Finding the biaxial strain in its plane that gives Bi2S3 (single layer) a chosen band gap

At which biaxial strain in its plane does the band gap of Bi2S3 (single layer) come to 0.894 eV, within 0.020 eV? The following runs with PBE in FLEUR settle this. The geometries used here come from an earlier relaxation with PBEsol. The workflow can run calculations only at 0, +1.2, +2.4 and +3.6 %.

At 0 %, the first calculation gives 1.133 eV.

The first run used the setting at one end of the available range, and its result was too high. That leaves only the settings on one side, so the workflow moves on to +2.4 %, which gives 0.905 eV. That is close enough to 0.894 eV to fall within the tolerance, and the search stops after two runs.